The task is to find the pressure at which the volume per atom of SiGeSn2 (P3m1) reaches 28.014 Å³, to within 0.100 Å³. Calculations with PBE in VASP are used to answer it. Only the settings 0, 1.5, 3 and 4.5 GPa are available for calculation.

The initial run was made at 4.5 GPa and gave 26.787 Å³. The value so far is too low. Since pressure lowers the volume per atom, the next setting is 3 GPa, on the side this indicates. It gives 27.386 Å³. A straight line through the last two runs suggests 1.4 GPa. The nearest setting that can be used is 1.5 GPa, giving 28.070 Å³. This meets the target of 28.014 Å³ within tolerance. The search is complete after three runs.